The search described below seeks the strain along [010] under uniaxial stress at which HfTiPb2O6 (Pmm2) has a volume per atom of 13.272 Å³, within 0.008 Å³, with every run done with PBEsol in VASP. Runs are available at -2, -1, 0, +1 and +2 % and at no other settings, which means the setting in question can only be one of these.

At 0 %, the first value obtained is 13.313 Å³. It is known that stretching a crystal usually gives it more volume. With the current value too high, this pointed the search toward -2 %, and the run there gave 13.246 Å³.

Drawing a straight line through the two most recent points puts the target at roughly -1.2 %, and the run at -1 %, the nearest available setting, yields 13.273 Å³. The result is within the tolerance of the target, which concludes the search.